In this part we want to find which of 10 films with (001) faces that contain carbon has a density of states near the Fermi level of 0.15 states/eV per atom, within 0.01 states/eV per atom. The density of states near the Fermi level is calculated for one candidate at a time with PBE in GPAW. We start from the mean nearest-neighbour distances of the candidates, which were calculated before:

| candidate | crystal structure | film | mean nearest-neighbour distance (Å) |
|---|---|---|---|
| HfNbC2(001) | – | 9 Å, Hf at the surface | 2.224 |
| NbMoC2(001) | – | 9 Å, Mo at the surface | 2.135 |
| Ta2VC3(001) | Immm | 18.6 Å | 2.154 |
| Hf2Ta4V3C9(001) | – | 14 Å, Hf at the surface | 2.144 |
| TiMoC2(001) | – | 9 Å, Mo at the surface | 2.068 |
| ZrNbC2(001) | – | 9 Å, Nb at the surface | 2.178 |
| HfC(001) | rock salt | 9.3 Å | 2.280 |
| TaNb2C3(001) | I4/mmm | 13.5 Å | 2.179 |
| ZrTaC2(001) | – | 9 Å, Ta at the surface | 2.194 |
| HfTa2C3(001) | – | 10 Å, Ta at the surface | 2.216 |

To pick candidates, we used a trend from earlier results for films with (001) faces that contain carbon. There, a larger mean nearest-neighbour distance mostly comes with a lower density of states near the Fermi level.

First we calculated HfNbC2(001): 0.28 states/eV per atom. This is higher than we want, so we went to HfC(001), whose mean nearest-neighbour distance of 2.280 Å is larger. We get 0.15 states/eV per atom. Since this is within the tolerance of the target, we can stop here.